**Finding the biaxial strain in the (001) plane that gives ZrHfPb2O6 (P4mm) a target mean nearest-neighbour distance**

The aim is to find the biaxial strain in the (001) plane at which ZrHfPb2O6 (P4mm) has a mean nearest-neighbour distance of 2.155 Å, to within 0.001 Å. Calculations use PBE in VASP 6.6.1. Only the settings -0.5, 0, +0.5 and +1 % can be used.

At +1 %, the first run gives 2.163 Å. The current result is too high. It is known that stretching a crystal usually moves its atoms apart. This points to +0.5 %, which gives 2.158 Å. A straight line through the last two runs reaches the target at about +0.20 %. The nearest available setting is 0 %. It gives 2.153 Å. The results for 0 % and +0.5 % lie on either side of 2.155 Å. The two settings are neighbours, and both results miss the tolerance. 0 % is the closest, with 2.153 Å. A straight line between the results reaches the target at roughly +0.20 %.